Screening crystals that contain tellurium by maximum zone-centre phonon frequency without LO shift

Which of 9 crystals that contain tellurium comes to a maximum zone-centre phonon frequency without LO shift of 118.3 cm⁻¹, within 5.0 cm⁻¹, is found by calculating the candidates one after another with PBE in the unnamed code. The starting point is the mean nearest-neighbour distance of each candidate, which earlier calculations have already supplied:

| candidate | structure | mean nearest-neighbour distance (Å) |
|---|---|---|
| GaAgTeSe | P4/mmm | 2.86 |
| Cd5Te2S3 | R3m | 2.62 |
| Sr2YInTe5 | Cmc2_1 | 3.01 |
| Zn3PbTe2SeS | Cm | 2.54 |
| HgSn2Te2Se | P3m1 | 3.06 |
| Sn4Te2SeS | P2/m | 3.04 |
| PdTe2 | Pa-3 | 2.77 |
| ScInTeS2 | Imm2 | 2.54 |
| In4CdAs4Te | R3m | 2.69 |

For crystals that contain tellurium, earlier results suggest a useful rule: where the mean nearest-neighbour distance is larger, the maximum zone-centre phonon frequency without LO shift is mostly lower. This helps decide which candidate to try. The calculation for ScInTeS2, the first candidate, gives 351.3 cm⁻¹. To bring the value down toward the target, we take HgSn2Te2Se, with a larger mean nearest-neighbour distance of 3.06 Å. Its result is 119.1 cm⁻¹. That result lies within the tolerance, which makes this crystal the one being sought. The search ends after two runs.